# Density of MgZn2O3 (P3m1) as a function of pressure

At which pressure does the density of MgZn2O3 (P3m1) reach 4.7 g/cm³, within 0.1 g/cm³? PBEsol calculations in VASP are used to find out. Only 0, 4, 8, 12 and 16 GPa can be used as settings for the runs.

The first run, at 4 GPa, gives 4.9 g/cm³.

Because pressure raises the density, a value that is too high points to 0 GPa as the next setting. That run gives 4.7 g/cm³.

With 4.7 g/cm³ at 0 GPa, the target of 4.7 g/cm³ is reached in two runs.